The aim is to find, among 12 crystals of two elements, one with a density of 8.3 g/cm³, to within 0.2 g/cm³. The density is calculated with PBE+D3 in GPAW, one candidate at a time. Known values of mean atomic mass for all candidates are as follows.

```
candidate    structure  mean atomic mass (u)
Sb2S3             R-3m                  67.9
SiO2            P6_222                  20.0
LaTl3       Cu3Au type                 188.0
BAs        zinc blende                  42.9
LiPb         CsCl type                 107.1
MgCu2      cubic Laves                  50.5
BN            wurtzite                  12.4
MgBr2             R-3m                  61.4
CO2             P6_222                  14.7
GaSb       zinc blende                  95.7
GaAs          wurtzite                  72.3
ZnSe       zinc blende                  72.2
```

Earlier results for crystals of two elements show that those with a higher mean atomic mass mostly have a higher density, which guides the choice.

Candidate one is CO2: 3.0 g/cm³.

The last result is too low, so a crystal with a higher mean atomic mass comes next: LiPb, at 107.1 u. It gives 8.2 g/cm³.

LiPb meets the target with 8.2 g/cm³, after two runs.